Using PBEsol in the unnamed plane-wave code, I searched for the biaxial strain in the (001) plane at which the calculated density of Hf2Ag (I4/mmm) equals 13.051 g/cm³ to within 0.020 g/cm³. Calculations can be carried out only at the following settings: -1.5, 0, +1.5 and +3 %.

The first run, at 0 %, gave 12.917 g/cm³. It is known that stretching a crystal usually lowers its density. As my value so far was too low, I moved to -1.5 %, where the calculation gave 13.060 g/cm³. I consider the search complete at -1.5 %, where I obtain 13.060 g/cm³. In all, it required two runs.